This section follows a search through 13 crystals that contain scandium for an effective hole mass of 0.73 mₑ, with a tolerance of 0.06 mₑ, where each candidate was calculated in turn with r2SCAN+rVV10 in VASP. The crystal structures used here had been relaxed beforehand with PBE.

Known from earlier work, the band gap of each candidate appears in the table below.

| candidate | structure | band gap (eV) |
|---|---|---|
| YScN2 | P4/mmm | 0.43 |
| LaY2ScO6 | R3 | 4.71 |
| ScInSe3 | Cm | 0.91 |
| Y3Sc2N5 | R-3m | 0.44 |
| Sc2In3N5 | R-3m | 1.72 |
| Sc2ZrPbO6 | Pmn2_1 | 3.45 |
| Y6ScInN8 | C2/m | 0.92 |
| ScTaO4 | P2_1/c | 4.14 |
| LuScAl2O6 | P4/mmm | 2.18 |
| LaScAl2O6 | I-42m | 3.46 |
| SrScCuS3 | Cmcm | 1.17 |
| YScAl2O6 | P4/mmm | 2.18 |
| LaScSb2O6 | R3m | 3.67 |

Since earlier results for crystals that contain scandium mostly pair a larger band gap with a larger effective hole mass, candidates were chosen with this in mind.

ScTaO4 is taken first, and its effective hole mass comes to 1.41 mₑ.

To bring the value down, the search moves to a smaller band gap and takes LuScAl2O6 (2.18 eV), which gives 0.71 mₑ.

That matches 0.73 mₑ within the tolerance, so this crystal is the one being looked for.